**Selection of a crystal of prescribed volume per atom from crystals of space group Imma**

Which of 10 crystals of space group Imma has a volume per atom of 12.33 Å³ (tolerance 0.50 Å³)? Candidates are evaluated sequentially with PET-OMat-S+D3(BJ) in UPET.

The candidates and their known mean atomic mass:

\begin{tabular}{lr}
\hline
candidate & mean atomic mass (u) \\
\hline
Ca3GeS & 44.98 \\
BaPbO3 & 78.51 \\
LiBiTeO6 & 48.83 \\
ZnAlGaO4 & 32.30 \\
Ge2SiN4 & 32.77 \\
YAlSe3 & 70.56 \\
HfSnS4 & 70.91 \\
SrZrO3 & 45.37 \\
Na2GaNiF7 & 27.94 \\
Hf2GeN4 & 69.38 \\
\hline
\end{tabular}

For crystals of space group Imma, a larger volume per atom is mostly found together with a higher mean atomic mass, according to earlier results. Candidates are chosen accordingly.

Initial candidate: HfSnS4, with 22.70 Å³. The next candidate, Ca3GeS, has a lower mean atomic mass of 44.98 u, chosen because the last result was too high. Its result is 27.59 Å³. The result for Ca3GeS moved away from the target, contrary to the rule of thumb, indicating that mean atomic mass is not the only factor. Since the result is too high, the next candidate has a lower mean atomic mass. Na2GaNiF7, with 27.94 u, gives 12.55 Å³. This crystal is therefore identified as the one sought, and no further candidates are examined.